At which strain along [010] under uniaxial stress does the transverse strain of In4SbAs2P (Amm2) reach 0.227 %, within 0.040 %? Calculations with PBE in the unnamed code answer this. We are restricted to the settings -1.6, -0.8, +0.8 and +1.6 %, since these are the only ones for which calculations can be run.

At +0.8 %, the starting point, the result is −0.218 %.

It helps here to recall that a crystal that is stretched in one direction usually shrinks across it. The value obtained so far is too low, so the next run uses −0.8 %, on the side this indicates, and yields 0.216 %. The result meets the target of 0.227 % within the tolerance, which ends the search after two runs.